## Target mean nearest-neighbour distance of Sc2GaN3 (Immm): scan over pressure

We searched for the pressure that brought the mean nearest-neighbour distance of Sc2GaN3 (Immm) to 2.157 Å, within 0.003 Å, using r2SCAN calculations in VASP. Calculations were possible only at 0, 5, 10 and 20 GPa, so the search was restricted to these settings.

The first run, at 0 GPa, gave 2.176 Å. The result was too high, and it is known that pressure usually brings the atoms closer together. The search therefore moved to 5 GPa, which gave 2.162 Å. The change was in the right direction but too small, so we went on to 10 GPa and obtained 2.148 Å. No setting met the requirement. The neighbouring settings 5 GPa and 10 GPa gave results on either side of 2.157 Å, and both were outside the tolerance. 5 GPa came closest, at 2.162 Å, and linear interpolation placed the target at roughly 6.8 GPa.